This section looks for the strain along [0001] under uniaxial stress at which the minimum direct gap of Cd5Te2SeS2 (R3m) comes to 0.876 eV (to within 0.007 eV). The calculations use HSE06 in the unnamed code. The geometries were not relaxed with the method used here but beforehand with r2SCAN. Calculations can be run only at the following settings: -2.25, -1.5, -0.75 and 0 %.

The first run, at −2.25 %, gives 0.950 eV.

With the first setting already at the limit of the range and its result too high, every remaining candidate lies on one side. Next in line is −1.5 %, with a result of 0.922 eV.

A straight line through the last two runs reaches the target at about −0.27 %. The nearest available setting is 0 %, which gives 0.858 eV.

A linear estimate from the last two runs puts the target at roughly −0.42 %. We therefore run at −0.75 %, the closest available setting, and obtain 0.891 eV.

The target of 0.876 eV lies between the results for −0.75 % and 0 %, which are neighbouring settings, yet neither result falls within the tolerance. The closer of the two is −0.75 %, with 0.891 eV. A straight line between the two results reaches the target at about −0.41 %.